## Finding the strain along [0001] under uniaxial stress that gives Ca2TeSe (R3m) a wanted birefringence

Using PBEsol in VASP 6.6.1, we look for the strain along [0001] under uniaxial stress at which the birefringence of Ca2TeSe (R3m) comes to -0.0042, with a tolerance of 0.0004. Our runs are limited to the settings -1.5, -0.75, 0, +0.75 and +1.5 %.

We start at 0 % and obtain -0.0007.

The value lies above the target. Since a single run does not tell us the direction, we try -1.5 % next and obtain 0.0037.

We fit a straight line to the last two runs and find the target at roughly +1.19 %. Running at +1.5 %, the nearest available setting, gives -0.0044.

This meets the target of -0.0042 within the tolerance, and the search finishes after three runs.